The task: find the share of In replaced by Al at which GaIn4As5 (Cm) has a band gap of 0.751 eV, to within 0.060 eV. We compute with PBEsol in VASP 6.6.1. The set of possible settings consists of 0, 62.5, 75 and 100 % and nothing in between.

We begin with 62.5 %. The result is 0.539 eV.

The value is too low. A single run cannot show the direction, so a second run at 75 % follows and gives 0.753 eV.

The run at 75 % gives 0.753 eV and meets the target.